We searched for the biaxial strain in the (001) plane that brought the mean nearest-neighbour distance of Al2SnO5 (P-1) to 1.899 Å, within 0.001 Å, using PBE calculations performed with VASP. The grid of settings comprised -1.6, -0.8, 0, +0.8 and +1.6 % only.

The initial setting was 0 %, giving 1.897 Å. The result was too low. It is known that stretching a crystal usually moves its atoms apart. The search therefore moved to +1.6 %, and this run gave 1.901 Å. From the last two points, a linear estimate put the target at roughly +0.80 %. The closest setting, +0.8 %, was used next and gave 1.899 Å. The value was within the tolerance, and the search was complete after three runs.